For Sc7InN8 (P2/m), the question is which pressure gives a mean nearest-neighbour distance of 2.2388 Å within 0.0020 Å. It is answered with PBE calculations, run in VASP. For this question the available settings are 0, 3, 6 and 12 GPa. No other values can be computed.

The search starts at 0 GPa, with a result of 2.2501 Å. It is known that pressure usually brings the atoms closer together. As the value obtained so far is too high, the search moves to 6 GPa, and the result there is 2.2291 Å. A linear estimate from the last two results places the target near 3.2 GPa, so the next run is at 3 GPa, the closest setting. It gives 2.2393 Å. The target, 2.2388 Å, is reached within the tolerance, so the search ends.